**Finding the strain along [1-100] under uniaxial stress that brings CrAgS2 (R3m) to a chosen uniaxial stress**

We look for the strain along [1-100] under uniaxial stress that brings the uniaxial stress of CrAgS2 (R3m) to 1.4 GPa, within 0.1 GPa, using PBEsol calculations in VASP. Only the settings -1.5, -0.75, +0.75 and +1.5 % are available for calculation.

We start at −0.75 % and obtain −0.7 GPa. The current value is too low. It is known that more stretching needs more tensile stress, so the search shifts to +0.75 % and finds 0.7 GPa. A linear estimate places the target around +1.50 %. We take the nearest setting, +1.5 %, and obtain 1.4 GPa. This one is within the tolerance, and the search finishes.